This record addresses the following question: which of 8 crystals of space group P6_3/mmc has a density of 5.47 g/cm³, within 0.20 g/cm³? The density is calculated for one candidate at a time with PET-OMat-S in UPET 0.3.1.

The candidates and their known mean atomic mass are as follows.

```
candidate  mean atomic mass (u)
GdCuSb                    114.2
ZrNi3                      66.8
V2AlN                      35.7
MnCoSi                     47.3
CuAgN                      61.8
Mo2N                       68.6
HfCu3                      92.3
Ni3Ge                      62.2
```

For crystals of space group P6_3/mmc, earlier results indicate that mean atomic mass and density mostly rise together. Candidates with a higher mean atomic mass are therefore expected to have a higher density.

The first candidate is V2AlN, with a density of 5.02 g/cm³. Too low, so the search moves to a higher mean atomic mass. CuAgN, with 61.8 u, gives 7.86 g/cm³. The straight line through the two most recent results reaches the target at a mean atomic mass of about 39.8 u. MnCoSi, whose mean atomic mass of 47.3 u is nearest, yields 6.93 g/cm³. The search closes here without a result. According to the results collected and the rule used to guide the search, a crystal meeting the aim would have a mean atomic mass from 35.7 u to 47.3 u, and no untried candidate lies in this range. The closest approach, 5.02 g/cm³, belongs to V2AlN.